Find the strain along [010] under uniaxial stress that brings the minimum direct gap of Zr3Hf3N4O6 (Cm) to 3.054 eV within 0.004 eV. Calculations use TPSS in Quantum ESPRESSO. Before these calculations, the structures were relaxed with r2SCAN. Only 0, +1, +2 and +3 % may be used as settings for the runs.

A first calculation at 0 % yields 3.133 eV. The first run, at the outermost setting, gave a value that is too high. With that, the search can only move in one direction. Next comes +2 %, with a result of 3.093 eV.

Since the last step did not go far enough, +3 % is tried next, giving 3.052 eV. This is within the tolerance of the target, so the search ends here. Interpolation between the runs puts the exact value of 3.054 eV at about +2.95 %.